Calculations with PBEsol, performed in VASP, are used to determine the biaxial strain in the (110) plane at which SnO2 (P4_2/mnm) attains a band gap of 0.413 eV, to within 0.030 eV. The set of settings at which calculations were possible is limited to -1.2, 0, +1.2 and +2.4 %.

The first calculation, at +1.2 %, gives 0.645 eV.

As the value is too high and the direction of change is not yet known, a further calculation is performed at −1.2 %. It gives 1.111 eV.

On a linear estimate from the last two points, the target should be reached at roughly +2.4 %. At +2.4 %, the nearest setting available, the calculation gives 0.416 eV.

The result is therefore within the tolerance, and the search concludes.

All of the calculations mentioned in the preceding paragraphs are summarised below in chronological order.

```
strain (%),band gap (eV)
1.2,0.645
-1.2,1.111
2.4,0.416
```